Which biaxial strain in the (0001) plane gives KSrCO3F (P-6m2) a band gap of 6.09 eV? The tolerance is 0.01 eV. Runs with HSE06@PBE in GPAW settle this. Before these calculations, all structures were relaxed with PBEsol. The permitted settings are -3, -2, -1 and 0 %. Runs at other settings are not possible.

Starting at 0 % gives a value of 6.00 eV.
The opening run used the extreme setting at one end. Its value lay below the target. The remaining candidates all lie on one side of it. Of these, -1 % comes next. It yields 6.03 eV.
The last two runs define a straight line. It meets the target at about -3.0 %. At -3 %, the nearest setting, the value is 6.09 eV.
The tolerance is met. The search is complete after three runs.